Looking through crystals of space group Cm for a given maximum zone-centre phonon frequency without LO shift

We look among 11 crystals of space group Cm for one with a maximum zone-centre phonon frequency without LO shift of 401 cm⁻¹, within 20 cm⁻¹. The maximum zone-centre phonon frequency without LO shift is calculated with GFN1-xTB in tblite 0.8.0, one candidate after another.

Earlier calculations provide the volume per atom of every candidate. These values are collected in the following table.

```
candidate   volume per atom (Å³)
Si2Ge3C5                    12.1
In4AsP3                     26.9
Al2Ga2InP5                  22.6
In7AsP6                     26.8
YGa5N6                      12.7
Ga4SbAsP2                   24.3
Si4SnC5                     11.6
AlGa3SbAs3                  24.6
Ga4SbAs5                    23.7
AlGa6As5N2                  20.0
Si5Ge5Sn2                   24.3
```

For crystals of space group Cm, earlier results indicate that the maximum zone-centre phonon frequency without LO shift is mostly lower where the volume per atom is larger. The choice of candidates follows this trend.

We begin with Si2Ge3C5, whose maximum zone-centre phonon frequency without LO shift comes out at 908 cm⁻¹. Since the value is too high, we choose In7AsP6, which has a larger volume per atom of 26.8 Å³. The calculation yields 345 cm⁻¹. From a straight line through the two latest results, the target should be near a volume per atom of 25.3 Å³. The nearest candidate left is AlGa3SbAs3, at 24.6 Å³, with a result of 315 cm⁻¹. Here the rule of thumb fails, since AlGa3SbAs3 lies further from the target than before. Other factors besides the volume per atom play a part, and the search continues. To raise the value, the next candidate is Al2Ga2InP5, with a smaller volume per atom, namely 22.6 Å³. Its result is 400 cm⁻¹. This value lies within the tolerance of the target, so this crystal is the one we were looking for.